Looking for a crystal with a chosen density among crystals that contain selenium

In this part I wanted to find out which of 13 crystals that contain selenium has a density of 3.8 g/cm³, within 0.1 g/cm³. I calculated the density for one candidate at a time with HISS in the unnamed code. Since the mean atomic mass was already available for all candidates, I collected it in this table.

| candidate | structure | mean atomic mass (u) |
|---|---|---|
| GaInAg2TeSe3 | P1 | 95.6 |
| InCuSe2 | R-3m | 84.1 |
| HfGeSe4 | I4_1/a | 94.5 |
| ZnAlCuSe3 | Cm | 65.5 |
| SnPb3Se4 | C2/m | 132.0 |
| NiSe | rock salt | 68.8 |
| ScZnCuSe3 | Cm | 68.5 |
| TiSe2 | P4_2/mnm | 68.6 |
| Sn2Se3S | Fmm2 | 84.4 |
| ZnCu2PbSe4 | I-4 | 89.4 |
| Cu2ZnSnSe4 | I-4 | 78.4 |
| AlGaIn2Se4 | I-42m | 80.3 |
| Al2Cu2SeS3 | C2 | 44.5 |

Among crystals that contain selenium, a higher mean atomic mass mostly goes with a higher density, according to earlier results. This helped me decide which candidate to try.

The search started with Sn2Se3S, whose density turned out to be 5.6 g/cm³.

Since the result was above the target, I moved to a lower mean atomic mass and tried Al2Cu2SeS3 (44.5 u), which gave 3.8 g/cm³.

I took this crystal as the answer, having made two runs.